The task is to pick, from 11 crystals of two elements, one with a longitudinal speed of sound of 5.959 km/s, allowing 0.200 km/s either way. The longitudinal speed of sound of each candidate is calculated with PBEsol in CP2K, one at a time.

For each candidate, the mean nearest-neighbour distance is known from previous calculations. These values are collected here.

| candidate | structure | mean nearest-neighbour distance (Å) |
|---|---|---|
| AlPt | P2_13 | 2.60 |
| TaAl3 | I4/mmm | 2.72 |
| YAg2 | P6/mmm | 2.88 |
| Ge3N4 | I-43d | 1.87 |
| Al3Cu | Cu3Au type | 2.77 |
| NbRu | P4/mmm | 2.74 |
| MoB2 | P6/mmm | 1.96 |
| MgRh | CsCl type | 2.70 |
| PtSn2 | fluorite | 2.83 |
| AlCo | CsCl type | 2.44 |
| WO3 | P4/nmm | 1.82 |

To choose among the candidates, we relied on a trend seen in earlier results for crystals of two elements: a larger mean nearest-neighbour distance mostly goes with a lower longitudinal speed of sound. We start with TaAl3. Its longitudinal speed of sound is 6.339 km/s. That is too high. The next candidate should have a larger mean nearest-neighbour distance, so we choose Al3Cu, with 2.77 Å, and obtain 6.063 km/s. This crystal fulfils the target of 5.959 km/s. It is the one we were looking for, found after two runs.